# Finding a prescribed effective hole mass within crystals that contain cadmium

Among 8 crystals that contain cadmium, we seek one with an effective hole mass of 2.10 mₑ (within 0.02 mₑ). Candidates are calculated singly, with PBE in VASP, until one meets this. All structures had first been relaxed with PBEsol, and the calculations were then done on them.

Each candidate's band gap, known from earlier work of this kind, is given in the table that follows.

| candidate | structure | band gap (eV) |
|---|---|---|
| MgCd4Te2Se3 | R3m | 0.409 |
| BaSrCd4P4 | C2/m | 0.873 |
| MgZn2CdO4 | Amm2 | 0.763 |
| ZnCdC2O6 | R32 | 3.271 |
| Zn2CdHgTe4 | Cm | 0.498 |
| AlGaCdS4 | I-4 | 2.491 |
| ZnCdSi2S6 | R3 | 1.485 |
| Cs2CdPbBr6 | Fm-3m | 1.759 |

The choice is guided by earlier results for crystals that contain cadmium, in which those with a larger band gap mostly have a larger effective hole mass as well.

Starting with Zn2CdHgTe4, we obtain an effective hole mass of 0.11 mₑ.

The result is below the target. We therefore move to a larger band gap and take AlGaCdS4 (2.491 eV), which gives 0.52 mₑ.

As the result lies below the target, the next choice is ZnCdC2O6, with a larger band gap of 3.271 eV. It gives 2.09 mₑ.

Since this agrees with 2.10 mₑ, the crystal sought has been found, after three runs.